Problem: find one of 15 crystals that contain titanium with a formation energy of −0.94 eV/atom, allowing 0.10 eV/atom. Calculations use MS0 in VASP, one candidate at a time. For each candidate, the mean nearest-neighbour distance from earlier calculations is:

| candidate | structure | mean nearest-neighbour distance (Å) |
|---|---|---|
| HfTi3Se8 | P1 | 2.5712 |
| TiSiO4 | I-4m2 | 1.7979 |
| TiInAu | half-Heusler | 2.7098 |
| TiVO4 | I-4m2 | 1.9218 |
| ZrTiGe | P4/nmm | 2.6370 |
| Ti4CN3 | Cmmm | 2.1235 |
| TiIrAs | half-Heusler | 2.5466 |
| HfTiGe | P4/nmm | 2.6436 |
| Mg2HfTiO6 | R3 | 1.9723 |
| ZrTiO4 | I-4m2 | 1.9889 |
| TiRu | CsCl type | 2.6582 |
| HfTiSe4 | P2_1 | 2.5942 |
| TiMo3 | Fm-3m | 2.7216 |
| HfTiN2O | I4mm | 1.9275 |
| TiVGe | P4/nmm | 2.5631 |

For crystals that contain titanium, earlier results indicate that the formation energy is mostly higher where the mean nearest-neighbour distance is larger. The choice of candidates follows this trend. For Mg2HfTiO6, the first candidate, the calculation gives −3.30 eV/atom. The result is below target, so a larger mean nearest-neighbour distance is called for. TiRu has 2.6582 Å and comes out at −0.89 eV/atom. The result meets the target of −0.94 eV/atom, so this is the crystal that was looked for.